This section looks for one among 12 crystals that contain aluminium with a minimum direct gap of 2.43 eV, within 0.10 eV. Candidates are calculated one at a time with PBEsol in GPAW 26.7.0. The table below lists the formation energy of each candidate. These values come from earlier calculations.

\begin{tabular}{lr}
\hline
candidate & formation energy (eV/atom) \\
\hline
AlIn5P6 (Cm) & -0.27 \\
NaLaTaAlO6 (F-43m) & -2.99 \\
LaAl2BiO6 (P-3m1) & -2.52 \\
AlTlAsP (Cc) & -0.17 \\
ZnAl2Te2Se2 (C2) & -0.58 \\
YScAlN3 (P3m1) & -1.61 \\
YAlIn2N4 (I-4m2) & -0.56 \\
YScAl2O6 (P4/mmm) & -3.09 \\
LaAlO3 (P3m1) & -2.79 \\
Al4SeCN2 (I-42m) & -0.73 \\
Al2In4As3P3 (Pmm2) & -0.29 \\
AlAgCl4 (P-42c) & -1.21 \\
\hline
\end{tabular}

Earlier work on crystals that contain aluminium gives a rule. A higher formation energy mostly means a smaller minimum direct gap. The search follows this rule.

The first candidate is NaLaTaAlO6. Its minimum direct gap comes out as 3.28 eV.

This lies above the target. A crystal with a higher formation energy is tried next: LaAl2BiO6, at -2.52 eV/atom. The result is 2.46 eV.

This crystal fits. Two runs were made in all.